**Matching a required minimum direct gap within a set of crystals that contain gallium**

For 15 crystals that contain gallium, the aim is to find one with a minimum direct gap of 0.974 eV (tolerance 0.080 eV). The minimum direct gap was obtained one candidate at a time, using PBEsol in VASP. From earlier calculations, volume per atom is available for every candidate and is given in the table below.

| candidate | structure | volume per atom (Å³) |
|---|---|---|
| Al2GaIn2Sb5 | Cm | 31.2 |
| Ga2AsP | F-43m | 21.4 |
| Al7GaN8 | Pmm2 | 10.6 |
| LaYGa2O6 | P3m1 | 12.2 |
| GaP | Pa-3 | 18.4 |
| Al3GaAs2P2 | P3m1 | 21.6 |
| GaAlN2 | Pmmn | 8.9 |
| AlGa2Cu3O6 | C2/m | 10.6 |
| ZnGa2Te2Se2 | C2 | 26.7 |
| YGa5N6 | Cm | 12.3 |
| AlGaAu2O4 | R-3m | 11.5 |
| Ga2BP3 | I-4m2 | 17.0 |
| AlGa7As8 | P-4m2 | 22.7 |
| LaY2GaO6 | P3m1 | 13.1 |
| Al4GaAs2P3 | R3m | 21.4 |

Earlier results for crystals that contain gallium indicate that those with a larger volume per atom mostly have a smaller minimum direct gap, and the choice was guided by this.

For AlGa2Cu3O6, taken as the first candidate, 1.332 eV is obtained. As the result is above the target, LaY2GaO6 was chosen next for its larger volume per atom (13.1 Å³). This gives 2.150 eV. The result for LaY2GaO6 moved away from the target, against the rule of thumb, so volume per atom is evidently not all that matters. The search is continued. As the result is above the target, AlGa7As8 was chosen next for its larger volume per atom (22.7 Å³). This gives 0.573 eV. As the result is below the target, Ga2AsP was chosen next for its smaller volume per atom (21.4 Å³). This gives 0.959 eV. The search therefore stops here, since this is the crystal that was sought.